### Selection of a crystal by effective electron mass from crystals that contain silver

This search runs through 11 crystals that contain silver one at a time, calculating the effective electron mass with r2SCAN+D3(BJ) in the unnamed code, until one gives 0.086 mₑ within 0.010 mₑ. Known values of the minimum direct gap, from previous calculations, for all candidates:

```
candidate           minimum direct gap (eV)
AgNbO3 (Fd-3m)                         1.92
AgHgAsTe3 (Cc)                         1.06
CuAg2PS4 (I-4)                         1.68
LiIn2AgS4 (I-4)                        1.78
AgNO2 (Imm2)                           1.87
LiIn2AgSe4 (I-4)                       1.32
LiIn2AgTe4 (I-4)                       1.32
ZnAg2SiS4 (Pmn2_1)                     1.91
TaAgO3 (Fd-3m)                         1.95
Ag2SnSeS2 (Cmc2_1)                     0.47
SrAgBiSe3 (P2_1/m)                     1.29
```

Among crystals that contain silver, a larger minimum direct gap has mostly gone with a larger effective electron mass in earlier results. The search uses this as a guide. The first candidate is CuAg2PS4. Its effective electron mass comes out as 0.233 mₑ. Since the value is above the target, the search moves to a smaller minimum direct gap. LiIn2AgSe4, at 1.32 eV, yields 0.157 mₑ. Fitting a straight line to the last two points places the target near a minimum direct gap of 0.98 eV. AgHgAsTe3, with 1.06 eV, is nearest among those left and yields 0.339 mₑ. The result for AgHgAsTe3 moved away from the target, against the rule of thumb. The minimum direct gap alone does not decide the outcome. The search continues. Since the value is above the target, the search moves to a smaller minimum direct gap. Ag2SnSeS2, at 0.47 eV, yields 0.092 mₑ. The crystal meets the criterion, so no further candidate is needed. Total: four runs.